**Screening of crystals of space group C2/m for a given band gap**

This search aims to identify, among 9 crystals of space group C2/m, one whose band gap equals 6.072 eV within 0.100 eV. The band gap of each candidate is computed individually with HSE06@PBE in GPAW. The crystal structures had been relaxed with r2SCAN+D3(BJ) beforehand.

For all candidates, the mean atomic mass is available beforehand, as listed below.

```
candidate	mean atomic mass (u)
YCl3	49
SnH4N2F2	21
ZrHf2Se2S4	82
ZrHf2Te2S4	92
Ga3Te2Se	91
ZrSn2S6	58
In4Se3S	91
Zr2Hf3S10	69
NbSeSBr2	73
```

Earlier results for crystals of space group C2/m show that those with a higher mean atomic mass mostly have a smaller band gap. This guides the choice of candidates.

Beginning with Ga3Te2Se, the calculation yields a band gap of 1.520 eV.

Because the result lies below the target, the choice falls on a crystal with a lower mean atomic mass, namely YCl3 (49 u). The calculated value is 6.094 eV.

This crystal is therefore the one sought, and the search ends here.